The ionisation energy was to come to 4.431 eV, within 0.090 eV, for one of 9 sheets that contain bismuth. The candidates were calculated singly with LAK in VASP. Before these calculations, the structures had been relaxed with PBEsol. The candidates, with their band gap from earlier calculations, were as follows.

```
candidate  band gap (eV)
BiSbCl6             3.36
HgBiSeS2            1.07
BiBr3               3.63
Bi4Sb2Te9           1.11
MnBiSbTe4           0.76
BiSbBr6             3.02
Bi4Sb2S9            1.31
AgBiCl4             2.15
BiSbI6              2.66
```

Previous results for sheets that contain bismuth indicated that the ionisation energy mostly rose with the band gap, those with a larger band gap having a higher ionisation energy. The search followed this. The first candidate was BiSbCl6, with an ionisation energy of 7.363 eV. Being too high, the result pointed to a smaller band gap. MnBiSbTe4 (0.76 eV) was calculated next and gave 4.487 eV. This was the crystal that was sought, and the search stopped after two runs.